At which biaxial strain in the (001) plane does the volume per atom of ZrMo2 (cubic Laves) come to 18.73 Å³, within 0.03 Å³? This is determined here with PET-OMat-S calculations carried out in UPET. It should be kept in mind that the runs are restricted to the settings -2.4, -1.2, 0, +1.2 and +2.4 %.

The search begins at 0 %, where the result is 18.39 Å³. Stretching a crystal usually gives it more volume, as is known from physics. With the current value too low, this fixes the side on which the next setting lies, and +1.2 % was therefore run. Its result was 18.57 Å³.

The last two runs define a straight line that crosses the target at about +2.3 %. Of the available settings, +2.4 % is closest, and it yields 18.74 Å³. This is close enough to the target to end the search, which took three runs in total.